The aim is to find the strain along [0001] under uniaxial stress at which the volume per atom of Si6Ge7Sn (R3m) reaches 22.45 Å³, within 0.02 Å³. This is determined by calculations with PBEsol in VASP 6.6.1. No settings other than -1, 0, +1 and +2 % are accessible in the calculations.

The first setting tested was +1 %, giving 22.31 Å³. As the result is too low and stretching a crystal usually gives it more volume, the search was moved accordingly. With +2 %, 22.46 Å³ was obtained. This lies within the tolerance, and the search was completed. Interpolation between the runs indicates that exactly 22.45 Å³ would be reached at about +1.93 %.